# Setting the volume per atom of Mg2Zn3O5 (R-3m) by varying the pressure

Calculations with SevenNet-0 in SevenNet 0.13.0 are used to find the pressure at which Mg2Zn3O5 (R-3m) has a volume per atom of 9.480 Å³, to within 0.020 Å³. Calculations are available for 0, 3, 6 and 9 GPa only.

A first run at 0 GPa gives 9.961 Å³.
So far the value is too high. 3 GPa is tried next, since pressure lowers the volume per atom. It gives 9.782 Å³.
From the last two runs, a straight line suggests about 8.1 GPa. The closest setting available is 9 GPa, which yields 9.467 Å³.
The target is thus met within the tolerance after three runs.

The runs are summarised in the following table, in the order in which they were carried out.

```
pressure (GPa)  volume per atom (Å³)
0                              9.961
3                              9.782
9                              9.467
```